I sought the strain along [0001] under uniaxial stress at which the density of AlGaBi2 (P3m1) reaches 6.736 g/cm³ within 0.004 g/cm³, using PBEsol calculations in the unnamed plane-wave code. Calculations can be carried out only at the following settings: -2.4, -1.6, -0.8 and 0 %.

The first run, at 0 %, gave 6.707 g/cm³. Given that stretching a crystal usually lowers its density, and that the value so far was too low, the appropriate next setting was -1.6 %. At this setting I found 6.768 g/cm³. From a linear estimate through the last two points, the target should lie at roughly -0.76 %. I chose -0.8 % as the nearest available setting, which gave 6.738 g/cm³. This meets the target: at -0.8 % the value is 6.738 g/cm³, reached after three runs.

The runs discussed so far are summarised below, in the order in which I made them.

<table>
<tr><th>strain (%)</th><th>density (g/cm³)</th></tr>
<tr><td>0</td><td>6.707</td></tr>
<tr><td>-1.6</td><td>6.768</td></tr>
<tr><td>-0.8</td><td>6.738</td></tr>
</table>